At which biaxial strain in the (0001) plane does the minimum optical phonon frequency of TiB2 (P6/mmm) come to 503 cm⁻¹, within 1 cm⁻¹? Calculations with r2SCAN in the unnamed plane-wave code are used to answer this. No runs can be made at settings other than -1, 0, +1 and +2 %.

At +1 %, the first calculation gives 511 cm⁻¹. Too high so far. To find out which way to go, a second run is made at 0 %, with the result 519 cm⁻¹. The last two runs define a straight line that meets the target at about +2.0 %. Running at the nearest available setting, +2 %, gives 503 cm⁻¹. With 503 cm⁻¹ at +2 %, the target is reached. In total, three runs were needed.